The task is to find, among 9 films with (11-20) faces that contain bromine, the one with a surface energy of 0.223 J/m² within 0.010 J/m². Calculations with PET-OMAD-S in UPET treat the candidates one by one. The table below lists the mean nearest-neighbour distance for each candidate, taken from earlier calculations.

```
candidate	crystal structure	film	mean nearest-neighbour distance (Å)
Mg2BrCl3(11-20)	P-6m2	4.3 Å	2.432
Zn2AsBr(11-20)	R3m	4.0 Å	2.365
NaAgBrCl(11-20)	R3m	4.1 Å	2.616
KSn2AsBr2(11-20)	P-6m2	4.2 Å	2.859
CaCdAsBr(11-20)	P-6m2	4.8 Å	2.677
Mg2PBr(11-20)	R3m	4.2 Å	2.434
Ca2BrCl3(11-20)	P-6m2	4.7 Å	2.652
Na2BrCl(11-20)	R-3m	10.4 Å	2.782
LiCuBrCl(11-20)	P3m1	11.6 Å	2.308
```

For films with (11-20) faces that contain bromine, earlier results link a larger mean nearest-neighbour distance to a higher surface energy in most cases. The choice of the next candidate follows this trend.

The first result, for Zn2AsBr(11-20), is 0.192 J/m². Too low. A candidate with a larger mean nearest-neighbour distance follows, namely Mg2BrCl3(11-20) at 2.432 Å, and yields 0.064 J/m². With Mg2BrCl3(11-20), the result drifts away from the target, so the rule based on the mean nearest-neighbour distance does not hold here. Since the value lies below the target, the search picks CaCdAsBr(11-20), whose mean nearest-neighbour distance of 2.677 Å is larger. It gives 0.135 J/m². The result falls short of the target. The search moves to a larger mean nearest-neighbour distance and takes KSn2AsBr2(11-20) (2.859 Å), which gives 0.227 J/m². This matches the target of 0.223 J/m², and the search ends after four runs.